We sought, among 14 crystals of space group I-4m2, one with a formation energy of -2.855 eV/atom, within 0.030 eV/atom. The formation energy was calculated for one candidate at a time, using PBE in VASP. As a starting point, the following table gives the volume per atom of each candidate from earlier calculations.

| candidate | volume per atom (Å³) |
|---|---|
| GaIn2P3 | 24.50 |
| HfNiRuSi2 | 14.52 |
| Al3Sb2N | 21.59 |
| GeSn | 23.83 |
| GeSb2Se4 | 26.69 |
| CsKNClO8 | 17.56 |
| GaIn2As2N | 22.62 |
| ZrSiO4 | 11.69 |
| TiWMo2Si8 | 13.74 |
| AlGa2BiAs2 | 26.64 |
| Ga2TlAs3 | 26.32 |
| LaGaGe | 23.70 |
| ZrMnOsW | 15.69 |
| HfNiPtSi2 | 14.90 |

Earlier results for crystals of space group I-4m2 show that those with a larger volume per atom mostly have a higher formation energy, and this trend guided the choice of candidates.

The first candidate, LaGaGe, gives a formation energy of -0.735 eV/atom. With the value above the target, we turned to ZrSiO4, whose volume per atom is smaller at 11.69 Å³, giving -2.856 eV/atom. The search among crystals stopped here, with the sought crystal identified after two runs.